Among 10 films with (11-20) faces, we want one with a surface energy of 0.389 J/m², give or take 0.070 J/m². The calculations use PET-OMat-S in UPET 0.3.1 and treat one candidate per run. For each candidate, the mean nearest-neighbour distance is already available from earlier calculations. The values are as follows.

```
candidate,crystal structure,film,mean nearest-neighbour distance (Å)
CoNiAs2(11-20),P-3m1,3.6 Å,2.309
CrCuSe2(11-20),R3m,3.7 Å,2.379
BaNa9(11-20),P-6m2,7.8 Å,3.641
WN(11-20),WC type,8.6 Å,2.140
Be2GaCo4Ge(11-20),R-3m,3.8 Å,2.306
NaRuO2(11-20),R-3m,4.7 Å,2.066
CoCuSn2(11-20),P-3m1,6.0 Å,2.558
Ti2CN(11-20),P-3m1,9.0 Å,2.052
Si2Ge3Pb(11-20),P3m1,4.1 Å,2.465
CoCu2Ru(11-20),P3m1,7.7 Å,2.458
```

The search is guided by a trend seen in earlier results for films with (11-20) faces. Those with a larger mean nearest-neighbour distance mostly have a lower surface energy. First up is CoNiAs2(11-20), with a result of 0.530 J/m². Too high, so we choose a larger mean nearest-neighbour distance. The next candidate is CrCuSe2(11-20) (2.379 Å), which gives 0.343 J/m². This is the crystal the search was looking for.